Matching the mean nearest-neighbour distance of Sc3TiN4 (Pm-3m) to a target through the strain along [111] under uniaxial stress

Using SevenNet 0.13.0 and SevenNet-0, we sought the strain along [111] under uniaxial stress at which the mean nearest-neighbour distance of Sc3TiN4 (Pm-3m) comes to 2.230 Å, with a tolerance of 0.001 Å. Runs are available only at 0, +1, +2 and +3 %.

The run at 0 % comes first and gives 2.224 Å. So far the result is too low, and stretching a crystal usually moves its atoms apart. The search therefore moves to +2 %, with 2.230 Å. That matches 2.230 Å within tolerance, so the search stops here, after two runs.